This section seeks, among 10 crystals of space group I-42m, a crystal whose minimum direct gap equals 4.3 eV to within 0.1 eV, with each candidate calculated in turn using revPBE as implemented in GPAW. The crystal structures used in these calculations had previously been relaxed with PBE.

The table below lists the candidates together with their mean atomic mass, which is already known.

| candidate | mean atomic mass (u) |
|---|---|
| Be3HgO4 | 36.45 |
| LaLuAl2O6 | 46.38 |
| Be3CdO4 | 25.43 |
| LuYAl2O6 | 41.38 |
| NaLaSn2O6 | 49.53 |
| LiLaSn2O6 | 47.93 |
| KLaSn2O6 | 51.14 |
| MgBe3O4 | 14.42 |
| ZnBe3O4 | 19.55 |
| Zr3HfS8 | 59.05 |

Among crystals of space group I-42m, a higher mean atomic mass has mostly gone together with a smaller minimum direct gap in earlier results, which provides a guide for the search.

The search begins with Be3CdO4, whose minimum direct gap comes out as 3.1 eV. This falls short of the target, and the search therefore turns to a crystal with a lower mean atomic mass, namely MgBe3O4 (14.42 u). Its result is 5.7 eV. A straight line through the last two results puts the target at a mean atomic mass of about 20.35 u. Among the remaining candidates, ZnBe3O4 comes nearest, with 19.55 u, and it gives 4.3 eV. It follows that this is the crystal being looked for, found after three runs.